Target: a volume per atom of 11.172 Å³ ± 0.020 Å³ for Al5GaN6 (P31m). Setting varied: biaxial strain in the (10-10) plane. Method: MACE-MPA-0 in MACE 0.3.16. Runs are available only at 0, +1, +2 and +3 %.

The search starts at 0 %, where the value is 10.847 Å³.
The result so far is too low. Since stretching a crystal usually gives it more volume, the next run uses +2 %, which gives 11.163 Å³.
This meets the target of 11.172 Å³ within the allowed deviation. No further runs are needed.